**Matching a target bulk modulus within a set of crystals that contain selenium**

Among 15 crystals that contain selenium, we look for one with a bulk modulus of 72 GPa within 2 GPa, calculating the bulk modulus with SevenNet-l3i5 in SevenNet for one candidate at a time. The following table shows the mean nearest-neighbour distance of each candidate, taken from earlier calculations.

| candidate | structure | mean nearest-neighbour distance (Å) |
|---|---|---|
| CdPbSeS | P4/mmm | 2.9070 |
| CsRbLu2Se4 | P-1 | 3.0109 |
| GaInSe2 | P4/mmm | 2.8743 |
| In2CdTe2Se2 | C2 | 2.7146 |
| W3SeO12 | R-3 | 1.8762 |
| ZnCuSe2 | Pmc2_1 | 2.4112 |
| MgZn3Se4 | P3m1 | 2.4981 |
| In4TeSeO4 | Cmmm | 2.4106 |
| Fe3Se2S | P-3m1 | 2.3672 |
| AlGaIn2Se6 | P-6m2 | 2.6207 |
| MgZn4Te2Se3 | R3m | 2.5506 |
| HfSe2O6 | P2_1/c | 1.7606 |
| Zn5TeSe2S2 | Imm2 | 2.4283 |
| SnPb4Se5 | I4/mmm | 3.0761 |
| VPbSeO2 | P4/mmm | 2.2649 |

Earlier results for crystals that contain selenium show that those with a larger mean nearest-neighbour distance mostly have a lower bulk modulus. This guides the choice of candidates.

We calculate CsRbLu2Se4 first and obtain 35 GPa.

Since the result is too low, the next candidate has a smaller mean nearest-neighbour distance. We choose VPbSeO2 (2.2649 Å) and obtain 73 GPa.

With this value within the tolerance, the search has found its crystal after two runs.